## Solution: choosing the biaxial strain in the (0001) plane that gives TaSiC2 (P3m1) its wanted density

The task is to find the biaxial strain in the (0001) plane at which TaSiC2 (P3m1) has a density of 8.04 g/cm³, within 0.01 g/cm³. The runs use PET-MAD-S 1.6 in UPET. At settings other than -1.6, -0.8, 0, +0.8 and +1.6 %, no runs are possible.

The first run, at +1.6 %, gives 7.77 g/cm³. Next step: +0.8 %, chosen because the value is too low and stretching a crystal usually lowers its density. This run gives 7.83 g/cm³. A straight line through the last two runs reaches the target at about -2.00 %. The nearest available setting is -1.6 %, which gives 8.04 g/cm³. That result is close enough to the target of 8.04 g/cm³, and the search stops after three runs.